At what biaxial strain in the (001) plane does the band gap of PbTiO3 (P4mm) come to 3.00 eV within 0.01 eV? I determined this with HSE06 calculations in VASP. Before these calculations I relaxed the structures with PBEsol. The available runs cover -3.6, -2.4, -1.2 and 0 % and nothing in between.

I start at 0 % and get 2.90 eV. My first run used a setting at one end of the available range, and the value came out too low. That left only the settings on one side. I ran -2.4 % next, and it gave 2.99 eV. That is close enough, so no further runs were needed.